Using VASP with SCAN, a series of runs is made to locate the biaxial strain in the (001) plane at which the minimum direct gap of PbTiO3 (P4mm) matches 2.28 eV to within 0.05 eV. The available runs are restricted to -3, 0, +1.5 and +3 %.

The search begins at 0 %, where the value is 2.52 eV. The value is too high. With only one point there is no indication of direction, so a second run follows at +1.5 %, giving 2.25 eV. The result is within tolerance, which concludes the search.